### Locating the share of In replaced by Al that yields a desired lattice parameter a for SrInSn (P6_3/mmc)

We determine the share of In replaced by Al at which SrInSn (P6_3/mmc) attains a lattice parameter a of 4.775 Å to within 0.009 Å, using PET-MAD-S 1.6 in UPET 0.3.1. Runs can be carried out only at 0, 25, 50, 75 and 100 %, with no intermediate settings.

We start at 25 % and obtain 4.756 Å. With the result below the target and only one point available, a run at 0 % tests the direction. It returns 4.801 Å. The search ends without a matching setting. Adjacent settings 0 % and 25 % bracket the target of 4.775 Å, yet both miss the tolerance. The nearer result belongs to 25 % (4.756 Å), and interpolation gives an estimate of about 14 %.